The question is which biaxial strain in the (0001) plane gives ScGaN2 (R-3m) a mean nearest-neighbour distance of 2.1746 Å, with a tolerance of 0.0009 Å. Runs with PET-MAD-S 1.6 in UPET 0.3.1 settle it. We can run the calculation only at -0.5, 0, +0.5 and +1 %.

A first calculation at 0 % returns 2.1629 Å. The value so far is too low. Since stretching a crystal usually moves its atoms apart, the next run moves to +1 %, which gives 2.1751 Å.

The value falls within the tolerance, which concludes the search. An interpolation between the runs puts the exact value of 2.1746 Å near +0.959 %.